Target: a mean nearest-neighbour distance of 2.1300 Å for Ba2ZrTiO6 (Fm-3m), within 0.0040 Å. The pressure is varied in PBE runs with CP2K 2026.2. Settings are limited to 0, 5, 10 and 20 GPa.

The search starts at 0 GPa, which gives 2.2065 Å.

Because pressure usually brings the atoms closer together, a value that is too high points to 10 GPa as the next setting. It gives 2.1639 Å.

Drawing a straight line through the last two results puts the target near 18.0 GPa. The closest available setting is 20 GPa, which gives 2.1303 Å.

The result is within tolerance, which ends the search after three runs.

In order of execution, the runs described above were:

```
pressure (GPa)  mean nearest-neighbour distance (Å)
0                                            2.2065
10                                           2.1639
20                                           2.1303
```